Which of the sheets that contain phosphorus has the wanted minimum direct gap

Among 11 sheets that contain phosphorus, the question is which has a minimum direct gap of 1.7 eV, within 0.1 eV. To answer it, candidates are calculated in turn with PBE+D3(BJ) in GPAW.

The table below lists the mean nearest-neighbour distance of each candidate, taken from earlier calculations.

```
candidate,form,mean nearest-neighbour distance (Å)
B4PN3,single layer,1.5135
Zn2PBr,"turned 180°, Br over P",2.3640
InCuP2Se6,2 layers,2.2819
Pd3P2S8,2 layers,2.1174
AsP,2 layers,2.3072
ScNbP2Br2,2 layers,2.5088
As4P3I3,single layer,2.5504
Zn2PI,2 layers,2.4062
ZnAl2P2I2,2 layers,2.4124
ZnCdP2S6,single layer,2.1633
AgSbP2Se6,2 layers,2.3277
```

For sheets that contain phosphorus, previous results suggest a simple guide: where the mean nearest-neighbour distance is larger, the minimum direct gap is mostly smaller. The candidates are picked with this in mind.

The first calculation, for AsP, gives a minimum direct gap of 0.3 eV. Because this is too low, we try Pd3P2S8, which has a smaller mean nearest-neighbour distance (2.1174 Å), and obtain 1.7 eV. This crystal is the one that was looked for, so the search ends here.